The goal is a Young's modulus of 59 GPa, within 5 GPa, and the candidates are 12 crystals that contain calcium. Calculations with PET-OMAD-S in UPET 0.3.1 are done for one candidate at a time. From earlier calculations, the mean nearest-neighbour distance is already known for each candidate. The values are as follows.

```
candidate   structure  mean nearest-neighbour distance (Å)
SrCa3F8         Pm-3m                                2.372
CaMg2AsN       P4/mmm                                2.340
Ca2PBr           R-3m                                2.889
Ca2ZnWO6       P2_1/c                                2.015
CaSi2        I4_1/amd                                2.546
CaAlSiH          P3m1                                2.089
Ca3PbSe4        Pm-3m                                2.971
SrCaZnN2         Cmcm                                2.068
Ca4InAuN2        Amm2                                2.467
CaCu2SiTe4      I-42m                                2.610
CaRh2P2        I4/mmm                                2.448
Ca6MgAu          C2/m                                3.123
```

Among crystals that contain calcium, a larger mean nearest-neighbour distance has mostly gone together with a lower Young's modulus in earlier results, and the search uses this to choose the next candidate. The search begins with CaSi2. Its Young's modulus is 99 GPa. The result is above the target. We therefore move to a crystal with a larger mean nearest-neighbour distance, namely Ca2PBr (2.889 Å), which gives 57 GPa. This crystal meets the requirement, and the search ends here.